Determination of the share of Cd replaced by Hg at which ZnCd2Te3 (Cc) attains a specified lattice parameter c

The aim is a lattice parameter c of 7.8300 Å (tolerance 0.0007 Å) for ZnCd2Te3 (Cc), to be reached by adjusting the share of Cd replaced by Hg. All runs are carried out with UPET 0.3.1 at the PET-MAD-S 1.6 level. Runs are limited to the following settings: 0, 25, 50, 75 and 100 %.

A first calculation is made at 25 %, with the result 7.8169 Å.

This is too low. Since one run does not show which direction to take, a second run is made at 75 %, giving 7.8279 Å.

The direction is correct, but a larger step is needed. At 100 %, a value of 7.8297 Å is found.

With this result inside the tolerance, the search is complete after three runs.